**Finding the right strain along [001] under uniaxial stress for a target mean nearest-neighbour distance in PtS (P4_2/mmc)**

At which strain along [001] under uniaxial stress does the mean nearest-neighbour distance of PtS (P4_2/mmc) come to 2.334 Å, within 0.001 Å? I tried to answer this with r2SCAN calculations in GPAW 26.7.0. The settings available to me were limited to -1.5, 0, +1.5 and +3 %.

The first calculation, at 0 %, comes out at 2.321 Å.

So far the value was too low. It is well established that stretching a crystal usually moves its atoms apart, so the next setting to try was +3 %, and it gave 2.334 Å. This is within the tolerance, so the search is over.